**Setting the minimum direct gap of KNaO (half-Heusler) by varying the pressure**

At which pressure does the minimum direct gap of KNaO (half-Heusler) come to 3.1 eV, within 0.1 eV? This is determined with r2SCAN in VASP. No settings other than 0, 5, 10, 15 and 20 GPa were considered in the runs.

Starting at 15 GPa, a value of 3.8 eV is obtained.
This is too high, and the direction of the required change is not known from one run, so a second run is made at 10 GPa. It gives 3.4 eV.
The target is estimated at about 6.3 GPa by a straight line through the last two points. A run at 5 GPa, the nearest available setting, gives 3.1 eV.
This is within the tolerance, and the search is ended.